The task is to find the biaxial strain in the (0001) plane at which Sc4Al2CuIr (R-3m) has a strain normal to the plane of -0.96 %, allowing a deviation of 0.10 %. To do so, we perform calculations with SevenNet-0 in SevenNet 0.13.0. Only the settings -1, -0.5, +0.5 and +1 % are available for the calculations.

Our starting point is -0.5 %, which gives 0.58 %. The value so far is too high. We know that a crystal that is stretched in a plane usually gets thinner across it, so the next setting to try is +1 %. It gives -0.99 %. This is within the tolerance of the target, so the search ends here after two runs. Interpolation between the runs places the exact value of -0.96 % at about +0.971 %.